Calculations with HSE06@PBE in GPAW are used to find which of 8 crystals of four elements has a minimum direct gap of 1.13 eV to within 0.20 eV, treating one candidate at a time. All calculations used structures that had previously been relaxed with PBEsol. The mean atomic mass is already known for each candidate and is listed in the following table.

| candidate | structure | mean atomic mass (u) |
|---|---|---|
| Ir2SbAsS2 | P2_1 | 107.54 |
| AlGaB2N4 | Cm | 21.79 |
| Ga3InAsP3 | Cm | 61.48 |
| MgGe2PbN4 | Cm | 54.10 |
| HfSi2Ge3N8 | Pm | 40.33 |
| YNbGe2O8 | I-4 | 37.92 |
| Sn2Pb3Te4Se | Cm | 144.84 |
| Rb2NaRhF6 | Fm-3m | 41.08 |

The choice of the next candidate is guided by earlier results for crystals of four elements, in which a higher mean atomic mass is mostly accompanied by a smaller minimum direct gap. The first calculation concerns Rb2NaRhF6. Its minimum direct gap comes out at 4.37 eV. This is above the target, so a crystal with a higher mean atomic mass is taken next. The choice is Ir2SbAsS2, whose mean atomic mass is 107.54 u, and it gives 2.37 eV. The result lies above the target. Moving to a higher mean atomic mass, the next candidate is Sn2Pb3Te4Se (144.84 u), which gives 0.48 eV. The search was closed after three runs. The range in which the sought mean atomic mass should lie, 107.54 u to 144.84 u, was inferred from the accumulated results and the guiding rule. No untried candidate falls within it. The closest result was 0.48 eV, obtained for Sn2Pb3Te4Se.